Target: a shear modulus of 45.9 GPa, within 4.0 GPa, from a pool of 12 crystals that contain aluminium. Each run covers one candidate, using PBE in VASP 6.6.1.

Known values of the formation energy, taken from earlier calculations, are given for all candidates in the table.

| candidate | structure | formation energy (eV/atom) |
|---|---|---|
| Al4As3P | P3m1 | −0.511 |
| Al3SbAsP | P3m1 | −0.366 |
| AlNiAgPt | P4mm | −0.249 |
| AlBAs2 | P3m1 | 0.001 |
| AlMo | Cmmm | −0.127 |
| ScAl2InN4 | R-3m | −0.903 |
| Al2In3SbAs4 | R3m | −0.246 |
| GaAlN2 | R-3m | −0.586 |
| Al6SbAs4P | Cm | −0.437 |
| Al2GaB2N5 | R3m | −0.791 |
| AlBO3 | R-3c | −2.711 |
| AlGa2InSb4 | Cm | −0.140 |

Among crystals that contain aluminium, a higher formation energy has mostly gone with a lower shear modulus in earlier results, and the search uses this as a guide.

Starting from AlGa2InSb4, the calculated shear modulus is 25.3 GPa.

Too low. Moving to a lower formation energy, we try Al6SbAs4P (−0.437 eV/atom) and get 38.5 GPa.

A linear estimate based on the last two results gives a formation energy of about −0.603 eV/atom. Of the remaining crystals, GaAlN2 is closest at −0.586 eV/atom, and its result is 163.2 GPa.

With the result too high, we turn to Al4As3P, which has a higher formation energy (−0.511 eV/atom). Result: 40.2 GPa.

Of all the crystals tried in four runs, Al4As3P came closest, at 40.2 GPa. The results and the rule guiding the search point to a formation energy between −0.586 eV/atom and −0.511 eV/atom for the wanted crystal, yet no untried candidate lies in that window, so the search stops without a match.